Which of the crystals that contain zinc has the minimum direct gap we want

The task is to find, among 16 crystals that contain zinc, one with a minimum direct gap of 1.800 eV, give or take 0.100 eV. Candidates are calculated one by one with r2SCAN in VASP 6.6.1. The crystal structures had already been relaxed with PBEsol before these calculations were made. The candidates and their known values of mean atomic mass are these:

```
candidate           mean atomic mass (u)
MgZnO2 (P4mm)                      30.42
Mg2ZnCdO4 (Pmm2)                   36.30
ZnPbTe2 (R3m)                     131.94
ZnIn2O4 (Pnma)                     51.29
Zr2ZnPbO6 (P4/mmm)                 55.10
ZnIn2Se4 (Aem2)                    87.27
Zn2GePbO6 (R3)                     50.66
ZnSiAs2 (I-42d)                    60.83
ZnSiO3 (R32)                       28.29
Zn2CdSe3 (I-4m2)                   80.01
MgZnO2 (Pmn2_1)                    30.42
Mg5ZnS6 (C2/m)                     31.61
ZnHgSe2 (P3m1)                    105.98
ZnPbS2 (P3m1)                      84.17
ZnSnO3 (R32)                       46.42
ZnPbTe2 (I4/mcm)                  131.94
```

Previous results for crystals that contain zinc suggest a useful rule: where the mean atomic mass is higher, the minimum direct gap is mostly smaller. The search makes use of this.

1. The search opens with Zn2GePbO6, and the result is 0.708 eV.
2. That is too low, so the next candidate should have a lower mean atomic mass: ZnSiO3, with 28.29 u. It gives 4.339 eV.
3. A straight line through the last two points suggests a mean atomic mass near 43.93 u. Of those left, ZnSnO3 (46.42 u) comes closest, and yields 1.834 eV.

That settles it: this is the crystal that meets the target of 1.800 eV.